# Choosing among crystals that contain fluorine by transverse speed of sound

We have 10 crystals that contain fluorine. We look for one with a transverse speed of sound of 1.542 km/s, within 0.070 km/s. Each candidate is calculated separately with SevenNet-0, using SevenNet 0.13.0. For every candidate we already know the mean atomic mass. The table gives it.

| candidate | mean atomic mass (u) |
|---|---|
| CsNaF2 (R-3m) | 48.47 |
| CdSnF4 (R-3m) | 51.19 |
| LiZnF3 (Pnma) | 25.86 |
| MgSc4ZnN4F4 (F-43m) | 28.68 |
| Na2LiAlF6 (Fm-3m) | 19.39 |
| BaZnNF (P4/nmm) | 58.93 |
| Ag2F (CdI2 type) | 78.25 |
| CdF2 (fluorite) | 50.14 |
| Mn2ZnCoF8 (P2/m) | 32.18 |
| LiMgAlF6 (P-31c) | 19.14 |

Earlier results for crystals that contain fluorine show that those with a higher mean atomic mass mostly have a lower transverse speed of sound. We use this to choose the next candidate. We start with MgSc4ZnN4F4. The result is 2.819 km/s. We are too high. A crystal with a higher mean atomic mass should help. CdSnF4 has 51.19 u and gives 1.689 km/s. The result lies above the target. So we turn to BaZnNF, which has a higher mean atomic mass of 58.93 u. Its value is 1.800 km/s. The value for BaZnNF went away from the target. The mean atomic mass is clearly not the only factor. The search continues. We are too high. A crystal with a higher mean atomic mass should help. Ag2F has 78.25 u and gives 1.497 km/s. So this is the crystal we wanted. The search took four runs.